### Determination of the pressure at which TaNbSe5 (I4mm) attains a specified change in volume per atom

The aim is to find the pressure at which TaNbSe5 (I4mm) has a change in volume per atom of -9.22 %, to within 2.00 %. Calculations were performed with MACE-MPA-0 using MACE. Results exist for the settings 2, 4, 6 and 8 GPa only. Intermediate settings were not computed.

The first run, at 8 GPa, gives -36.26 %.

A value that is too low at the outermost setting leaves only one direction open. This was the outcome of the first run, and the search continued with 6 GPa, which gave -34.82 %.

The change was in the correct direction but too small, so the search continues to 4 GPa, which gives -10.03 %.

This is within the tolerance, and the search ends here.

All of the runs described in this section appear in the table below, ordered as they were performed.

| pressure (GPa) | change in volume (%) |
|---|---|
| 8 | -36.26 |
| 6 | -34.82 |
| 4 | -10.03 |